The task in this entry is to find the pressure at which the volume per atom of Cu2ZnSnSe4 (I-4) comes to 23.532 Å³, with a tolerance of 0.040 Å³. I use PBE in CP2K 2026.2. I can only run calculations at the following settings: 0, 0.5, 1 and 2 GPa.

At 0.5 GPa the result is 24.136 Å³.

I next try 2 GPa, because the current value is too high and pressure lowers the volume per atom. The run gives 23.540 Å³. This is within the tolerance, so I stop here.